For LaTaN2O (Fmmm), we look for the strain along [010] under uniaxial stress giving a mean nearest-neighbour distance of 2.1466 Å, accepting results within 0.0004 Å. The calculations use r2SCAN in VASP. The permitted settings are fixed at -2, -1, 0, +1 and +2 %, and no other values can be requested.

The search begins with a run at +1 %. The result is 2.1492 Å.

Because stretching a crystal usually moves its atoms apart and the current value is too high, the workflow selects -1 % as the next setting. It returns 2.1466 Å. That is within the tolerance of the target value, and no further runs are needed.